Among 15 crystals of two elements, a crystal is sought with a minimum direct gap of 4.276 eV, within a tolerance of 0.200 eV. The minimum direct gap of each candidate is calculated in turn with AM05, using ABINIT. The table below gives the mean atomic mass of every candidate, which is known in advance.

```
candidate            mean atomic mass (u)
BaO2 (I4/mmm)                        56.4
BeO (wurtzite)                       12.5
PbS (rock salt)                     119.6
SiSn (wurtzite)                      73.4
MgH2 (rutile)                         8.8
GaAs (zinc blende)                   72.3
ZnTe (wurtzite)                      96.5
HfO2 (P4_2/nmc)                      70.2
TlCl (rock salt)                    119.9
AlAs (zinc blende)                   51.0
BN (rock salt)                       12.4
CdF2 (fluorite)                      50.1
ZnS (zinc blende)                    48.7
BeS (wurtzite)                       20.5
Li2S (antifluorite)                  15.3
```

For crystals of two elements, earlier results suggest that a higher mean atomic mass usually accompanies a smaller minimum direct gap, and the candidates are chosen with this in mind. The first candidate is AlAs, for which the minimum direct gap comes out as 1.918 eV. Since the value falls short of the target, the next candidate should have a lower mean atomic mass. The choice falls on BeO (12.5 u), which gives 7.614 eV. This result is too high, so a crystal with a higher mean atomic mass is taken next: CdF2, with a mean atomic mass of 50.1 u. It gives 3.491 eV. A straight line through the preceding two results meets the target at a mean atomic mass of approximately 42.9 u. The candidate closest to this is ZnS, with 48.7 u, and it yields 2.162 eV. Contrary to the rule of thumb, the calculation for ZnS moves the result away from the target, so factors other than the mean atomic mass must play a part. The search continues. Being too low, this value points to a crystal with a lower mean atomic mass. Li2S, with 15.3 u, is calculated next and gives 4.254 eV. This crystal thus satisfies the criterion, and the search ends here.